Calculations with GPAW at the r2SCAN level are used to find the pressure at which LaLuMgO4 (I4mm) has a band gap of 3.358 eV ± 0.004 eV. Runs exist for 0, 3, 6, 9 and 12 GPa only. Other settings are not covered.

A first calculation at 0 GPa gives 3.386 eV. The search started at an end of the setting range. That run gave a value above the target, so the remaining candidates all lie on one side of it. 3 GPa is next and gives 3.366 eV. The last step moved in the right direction but not far enough. The next run, at 6 GPa, gives 3.345 eV. The search ends without a match. The target 3.358 eV lies between the results for the adjacent settings 3 GPa and 6 GPa, and both are outside the tolerance. 3 GPa comes closest (3.366 eV). A straight line between the two results gives about 4.1 GPa.

The runs described above are listed below in the order in which they were made.

\begin{tabular}{lr}
\hline
pressure (GPa) & band gap (eV) \\
\hline
0 & 3.386 \\
3 & 3.366 \\
6 & 3.345 \\
\hline
\end{tabular}